**Searching crystals of space group Pm for a target electronic permittivity**

This search covers 13 crystals of space group Pm. The goal is an electronic permittivity of 6.34, within 0.10. Each candidate is calculated in turn with PBEsol in VASP 6.6.1.

Earlier calculations give the band gap for every candidate. They are listed here.

```
candidate   band gap (eV)
La2Br5Cl             3.27
Ba2SeSO6             3.69
Ga3InS4              1.70
Hf2SiSnO8            2.74
LaBrCl2              3.66
K2IClO6              3.75
RbNa3Li4O4           2.48
YAl2GaN4             2.07
Si2GeSnO8            2.28
ZrTiSi2O8            4.20
CaHfTiPbO6           2.70
Zr2SiGeO8            2.32
YScAlGaN4            1.78
```

Among crystals of space group Pm, a larger band gap usually goes with a lower electronic permittivity. The search uses this to pick the next candidate.

1. The search starts with RbNa3Li4O4. The result is 3.17.
2. This is too low. So a crystal with a smaller band gap is next: Ga3InS4, with 1.70 eV. It gives 9.32.
3. The linear estimate for the band gap is about 2.08 eV. Of the remaining crystals, YAl2GaN4 is closest, at 2.07 eV. The value is 5.81.
4. A straight line through the last two results puts the target at a band gap of about 2.01 eV. Of the crystals left, YScAlGaN4 comes nearest, with 1.78 eV. It gives 6.35.

This crystal meets the target. No further candidates were checked.